Target: a bulk modulus of 165.2 GPa, within 4.0 GPa. Candidates: 13 crystals that contain zirconium. Method: PET-MAD-S 1.6 in UPET 0.3.1, one crystal per run.

The formation energies of the candidates, known from earlier calculations, are as follows:

```
candidate   structure  formation energy (eV/atom)
ZrAlAu           Imma                       -0.63
Zr2TiSi2       P4/mbm                       -0.92
ZrHf3Nb2N6       P3m1                       -1.69
ZrTi4N5          C2/m                       -1.96
Zr2SeS           Imm2                       -1.71
ZrHfN2          P-6m2                       -1.95
ZrHf5N6         P-62m                       -1.92
Zr2TiNbN4        Cmmm                       -1.72
MgZrN2           P3m1                       -1.55
ZrHfCN          P-6m2                       -1.42
ZrHf3SiCN2         P1                       -1.26
ZrHfTiN3         P2/m                       -1.94
Zr3W3Sb2          R32                       -0.03
```

Earlier results for crystals that contain zirconium show that those with a higher formation energy mostly have a lower bulk modulus. We use this to guide the choice of the next candidate.

First up is ZrHfCN, with a calculated bulk modulus of 213.2 GPa.

Too high. We move to a crystal with a higher formation energy, namely Zr2TiSi2 (-0.92 eV/atom), which gives 121.2 GPa.

According to a straight line through the two most recent results, the target corresponds to a formation energy of about -1.16 eV/atom. The candidate closest to this value is ZrHf3SiCN2, with -1.26 eV/atom, and it produces 162.0 GPa.

This is close enough to the target, and the search among the candidates ends here after three runs.